Screening crystals of the Cu3Au type that contain silver for a specified linear thermal expansion coefficient at 300 K

The question considered is which of 13 crystals of the Cu3Au type that contain silver reaches a linear thermal expansion coefficient at 300 K of 30.57 ×10⁻⁶/K, with a tolerance of 0.90 ×10⁻⁶/K. The linear thermal expansion coefficient at 300 K is computed candidate by candidate, with PBEsol in VASP 6.6.1.

The table below lists, for each candidate, the formation energy obtained in earlier calculations.

| candidate | formation energy (eV/atom) |
|---|---|
| AgMo3 | 0.38 |
| Al3Ag | 0.02 |
| Ag3Sn | -0.03 |
| CaAg3 | -0.12 |
| Ag3Pd | -0.05 |
| Ag3Pt | 0.01 |
| AgPt3 | 0.03 |
| AgPd3 | -0.02 |
| Li3Ag | -0.12 |
| Ag3Rh | 0.24 |
| AgIr3 | 0.48 |
| Ag3Pb | 0.09 |
| InAg3 | -0.06 |

Among crystals of the Cu3Au type that contain silver, a higher formation energy has mostly gone with a smaller linear thermal expansion coefficient at 300 K in earlier results, and the search uses this as a guide. The first candidate is AgMo3, with a linear thermal expansion coefficient at 300 K of 7.63 ×10⁻⁶/K. Too low, so the search moves to a lower formation energy. CaAg3, with -0.12 eV/atom, gives 30.77 ×10⁻⁶/K. The result is close enough to 30.57 ×10⁻⁶/K, so this is the crystal that was looked for. The search took two runs.